**Biaxial strain in the (001) plane required for a target volume per atom in ZrHfTi2Si8 (Amm2)**

This entry documents a search for the biaxial strain in the (001) plane at which ZrHfTi2Si8 (Amm2) attains a volume per atom of 14.988 Å³ (tolerance 0.040 Å³), using r2SCAN in VASP 6.6.1. The search is restricted to the computed settings, namely -2, -1, 0, +1 and +2 %.

The run at 0 %, the first of the series, gives 15.343 Å³.

As stretching a crystal usually gives it more volume, and the value obtained so far was too high, the search continued with -1 %. The result was 15.161 Å³.

From the last two points, a linear estimate puts the target at roughly -2.0 %. The nearest setting is -2 %, where the result is 14.979 Å³.

The result is close enough to 14.988 Å³, so no further runs are needed. The search took three runs.

A complete list of the runs described above follows, arranged in the order of execution.

```
strain (%)  volume per atom (Å³)
0                         15.343
-1                        15.161
-2                        14.979
```